We require the pressure that brings the density of PbZrO3 (cubic perovskite) to 8.10 g/cm³ (tolerance 0.02 g/cm³). Runs were made with VASP 6.6.1 at the SCAN level. Only the settings 0, 2, 4, 6 and 8 GPa are available for calculation.

The initial run was made at 0 GPa and gave 8.02 g/cm³.

The value so far is too low. Since pressure raises the density, the next setting is 4 GPa, on the side this indicates. It gives 8.20 g/cm³.

A straight line through the last two runs reaches the target at about 1.8 GPa. The nearest available setting is 2 GPa, which gives 8.11 g/cm³.

The result is within tolerance of the target of 8.10 g/cm³, and the search closes here.

The runs described above are listed below in the order in which they were carried out.

| pressure (GPa) | density (g/cm³) |
|---|---|
| 0 | 8.02 |
| 4 | 8.20 |
| 2 | 8.11 |